Locating the share of Se replaced by S at which BeSe (zinc blende) attains a target shear modulus

Calculations with PBEsol (VASP) are used to find the share of Se replaced by S that brings the shear modulus of BeSe (zinc blende) to 59.61 GPa, within 0.60 GPa. Calculations are available only at the following settings: 0, 25, 50, 75 and 100 %.

Starting at 25 %, the calculation returns 56.40 GPa. This is below the target. A second run at 50 % establishes the direction and gives 59.38 GPa. The target of 59.61 GPa is thus reached within tolerance after two runs.